Adjusting strain along [010] under uniaxial stress to reach a target density in ScAl5N6 (C2/m)

This search looks for the strain along [010] under uniaxial stress that brings the density of ScAl5N6 (C2/m) to 4.176 g/cm³ within 0.005 g/cm³. All runs use PET-OMat-S+D3(BJ) in UPET 0.3.1. We can run the calculations at -2, -1, 0, +1 and +2 %, and at no other settings.

A first run at +2 % comes out at 4.124 g/cm³. At present the value is too low. Physics tells us that stretching a crystal usually lowers its density, so 0 % comes next. Its result is 4.177 g/cm³. Being within the tolerance, this result concludes the search. Exactly 4.176 g/cm³ would correspond to about +0.04 %, interpolated between the runs.